The goal is a minimum direct gap of 2.88 eV for GaAlN2 (Cm), with a tolerance of 0.02 eV. We vary the biaxial strain in the (100) plane and calculate each case with AM05 in VASP 6.6.1. A different method, r2SCAN, was used to relax the structures first. The available settings are limited to -0.75, 0, +0.75 and +1.5 %. Other settings cannot be computed.

The first run, at 0 %, gives 2.99 eV. Too high. Since one run gives no direction, the next run is at +1.5 %, and it yields 2.75 eV. A linear estimate from the last two runs puts the target at about +0.69 %. The closest setting we can use is +0.75 %, and it gives 2.87 eV. This is within the tolerance of the target, so the search ends after three runs.